At what biaxial strain in the (10-10) plane does Cd6SeS5 (P3m1) reach a density of 4.937 g/cm³, to within 0.009 g/cm³? To find out, we run Stillinger-Weber calculations in LAMMPS 22 Jul 2025 at several settings. You can choose from -0.8, 0, +0.8 and +1.6 %. Other settings cannot be run.

Our first setting is −0.8 %, which gives 5.057 g/cm³. Running +0.8 % next gives 4.942 g/cm³. This setting was chosen because the value was too high and stretching a crystal usually lowers its density. This meets the target within the tolerance. The search took two runs in total.